Matching a wanted band gap within a set of films that contain sulfur

We search among 8 films that contain sulfur for one with a band gap of 1.692 eV. A difference of 0.050 eV is allowed. Each candidate is calculated in turn with r2SCAN+D3(BJ)-ATM in the unnamed plane-wave code. The table shows the mean nearest-neighbour distance for each candidate. These values come from earlier calculations.

```
candidate          crystal structure                   film  mean nearest-neighbour distance (Å)
AgSbS(100)                      Pnma                 18.5 Å                                 2.45
GaCuS2(100)                   Pmn2_1                  3.8 Å                                 2.19
Ag2S3(010)                      Fdd2                 12.3 Å                                 2.23
Na2Nb2SO5(10-11)                   –  9 Å, S at the surface                                 2.01
Sr2ZnCu2S2O2(100)             I4/mmm                  7.9 Å                                 2.23
Cu2GeS3(010)                      Cc                 17.0 Å                                 2.23
SrCu2S2(101)                  I4/mmm                 10.7 Å                                 2.44
NbS(10-10)                 NiAs type                 11.3 Å                                 2.45
```

Earlier results for films that contain sulfur show a pattern. Those with a larger mean nearest-neighbour distance mostly have a smaller band gap. We use this to choose the next candidate. First we calculate Cu2GeS3(010). Its band gap is 0.698 eV. The value is below the target. Next comes Na2Nb2SO5(10-11), whose mean nearest-neighbour distance is smaller at 2.01 Å. The result is 3.173 eV. Linear estimate puts the mean nearest-neighbour distance at about 2.14 Å, so GaCuS2(100) (2.19 Å) is next. It gives 1.423 eV. No crystal was found. The wanted mean nearest-neighbour distance lies between 2.01 Å and 2.19 Å, judging by the results and the rule that guided the search. The untried candidates all fall outside this range. The closest was GaCuS2(100), with 1.423 eV.